### Which biaxial strain in the (110) plane puts the maximum zone-centre phonon frequency without LO shift of ZnS (zinc blende) where I want it

Target for ZnS (zinc blende): a maximum zone-centre phonon frequency without LO shift of 286 cm⁻¹, within 1 cm⁻¹. I change the biaxial strain in the (110) plane and calculate each setting with PBEsol in VASP 6.6.1. My runs have to be done at one of -1.5, -0.75, 0, +0.75 and +1.5 %.

First setting tried: 0 %. Result: 280 cm⁻¹.
Below target. One run is not enough to choose a direction, so next is −0.75 %, giving 286 cm⁻¹.
Good enough: the result is within tolerance, and I made two runs in total.